Which of 9 crystals that contain aluminium has a band gap of 1.42 eV, within 0.04 eV? The band gap was calculated for one candidate at a time with MS2 in GPAW 26.7.0. All calculations start from structures relaxed with LDA. The following table gives the previously known mean atomic mass for every candidate.

```
candidate           mean atomic mass (u)
ScAlInN3 (P3m1)                       38
AlGa2P3 (P3m1)                        43
AlCu2BSe4 (I-4)                       60
Al3Ga5As5N3 (P3m1)                    53
AlSb (wurtzite)                       74
AlP (wurtzite)                        29
AlN (wurtzite)                        20
AlB3P4 (P-43m)                        23
AlAs (wurtzite)                       51
```

The selection is guided by earlier results for crystals that contain aluminium: in these, a higher mean atomic mass mostly goes with a smaller band gap.

Starting with AlAs, the result is 2.09 eV.

To lower the result, a candidate with a higher mean atomic mass is needed. AlCu2BSe4, at 60 u, gives 1.79 eV.

Linear estimate from the last two results: a mean atomic mass of about 71 u. The closest remaining candidate is AlSb, at 74 u. It gives 1.41 eV.

Since the value is within the tolerance, this crystal is identified as the one sought, and no further candidates need to be examined.